**Density of RuO2 (rutile) as a function of biaxial strain in the (110) plane**

The aim is to set the biaxial strain in the (110) plane so that RuO2 (rutile) reaches a density of 7.26 g/cm³, to within 0.02 g/cm³. Calculations with r2SCAN in the unnamed plane-wave code are used for this. Only a fixed set of settings is allowed: -1.5, 0, +1.5 and +3 %.

To begin, we take 0 %. This yields 7.09 g/cm³. So far the value is too low. Since stretching a crystal usually lowers its density, the search moves to -1.5 %. The result is 7.25 g/cm³. That lies within the tolerance. The search is complete after two runs.